### A search through crystals that contain boron for a specific band gap

To find which of 11 crystals that contain boron has a band gap of 2.96 eV within 0.10 eV, I calculated the band gap for one candidate at a time with r2SCAN in GPAW 26.7.0. The crystal structures were relaxed beforehand with r2SCAN+D3(BJ), not with the method used for these values.

The table below gives the known mean atomic mass of each candidate.

| candidate | mean atomic mass (u) |
|---|---|
| AlGa3B2N6 (Cm) | 28.5 |
| B4PN3 (R-3m) | 14.5 |
| AlB7P8 (Pmm2) | 21.9 |
| AlB3P4 (Imm2) | 22.9 |
| AlGaBN3 (Cm) | 24.9 |
| AlBN2 (Pmm2) | 16.5 |
| InBN2 (Pmm2) | 38.4 |
| AlB3As4 (Imm2) | 44.9 |
| GaBN2 (Pmm2) | 27.1 |
| AlB3N4 (Imm2) | 14.4 |
| AlB6N7 (Fmm2) | 13.6 |

A rule of thumb from earlier work on crystals that contain boron: where the mean atomic mass is higher, the band gap is mostly smaller. This guides the choice here. Starting with InBN2, the result is 0.17 eV. Too low. A lower mean atomic mass should help, so AlBN2 is next, with a mean atomic mass of 16.5 u, and it gives 2.96 eV. So this crystal is the one, found after two runs.